### Selection of a crystal with a given formation energy from crystals that contain tungsten

For 11 crystals that contain tungsten, the formation energy is computed one by one with PBEsol using VASP 6.6.1, until a value of -0.9716 eV/atom within 0.0800 eV/atom is found. Values of the mean nearest-neighbour distance are available for all candidates from earlier calculations. They are set out in the following table.

| candidate | mean nearest-neighbour distance (Å) |
|---|---|
| Hf2NbWO8 (Pm) | 2.018 |
| TiAl5WMo (P4/mmm) | 2.744 |
| ReW3O12 (P4/mmm) | 1.890 |
| TiAlCo8W2 (P3m1) | 2.408 |
| Nb6WC2N5 (P3m1) | 2.196 |
| Ta2NbAl12W (Pmmm) | 2.695 |
| TaWGe (P4/nmm) | 2.627 |
| MgWSe4 (P2/c) | 2.456 |
| Zr5WN6 (C2/m) | 2.233 |
| WMoSi2Ge2 (P4/mmm) | 2.625 |
| W2Mo4Si3 (C2) | 2.410 |

For crystals that contain tungsten, a higher formation energy has mostly been found together with a larger mean nearest-neighbour distance in earlier results, and candidates are chosen on this basis. Starting with W2Mo4Si3, the result is 0.3686 eV/atom. As the value lies above the target, ReW3O12 is selected, having a smaller mean nearest-neighbour distance of 1.890 Å. It gives -2.0549 eV/atom. A straight line through the last two results puts the target at a mean nearest-neighbour distance of about 2.122 Å. Of the candidates left, Nb6WC2N5 comes nearest, at 2.196 Å. It gives -0.9511 eV/atom. The search is ended here, since this crystal is the one sought. It was found after three runs.